### Locating the pressure at which LiCl (wurtzite) attains a given change in volume per atom

At what pressure does the change in volume per atom of LiCl (wurtzite) reach -11.84 %, within 0.40 %? We answer this with PET-MAD-S 1.6 calculations in UPET 0.3.1. Runs are limited to 1, 2, 3 and 4 GPa, and no intermediate settings are available.

We begin at 3 GPa, which gives -9.36 %. Because this is above the target and one run cannot show the trend, a second run at 2 GPa is needed. It yields -6.71 %. Drawing a straight line through the two most recent points gives about 3.9 GPa for the target. The closest setting we can use is 4 GPa, and it yields -11.68 %. The result is within the tolerance of the target value, so no further runs are needed.

For reference, every run discussed so far is summarised below, in the order in which it was made.

\begin{tabular}{lr}
\hline
pressure (GPa) & change in volume (\%) \\
\hline
3 & -9.36 \\
2 & -6.71 \\
4 & -11.68 \\
\hline
\end{tabular}